Our goal is a crystal with a band gap of 4.622 eV, allowing 0.100 eV either way. There are 11 crystals of space group C2 that contain oxygen to choose from, and each calculation, done with WC in Quantum ESPRESSO 7.5, covers one of them. The atomic positions and cell shapes were taken from a relaxation with PBEsol.

We already know the mean atomic mass of every candidate, as listed below.

```
candidate     mean atomic mass (u)
Na4IrRuO6                       40
MgZn2O3                         34
B3BiO6                          34
SnSiO4                          35
B3AsO6                          20
B3SbO6                          25
Y2TaNbO8                        48
SiGeSn2O8                       39
Si2SnO6                         30
Zn2CuO3                         40
Y4TaNb2SbO16                    46
```

To choose the next candidate, we use a trend from earlier results for crystals of space group C2 that contain oxygen: where the mean atomic mass is higher, the band gap is mostly smaller. As a first try we take MgZn2O3. The calculated band gap is 1.375 eV. Being below the target, the result points to a lower mean atomic mass. For B3AsO6 (mean atomic mass 20 u), the calculation gave 4.616 eV. So this crystal is the one we were looking for.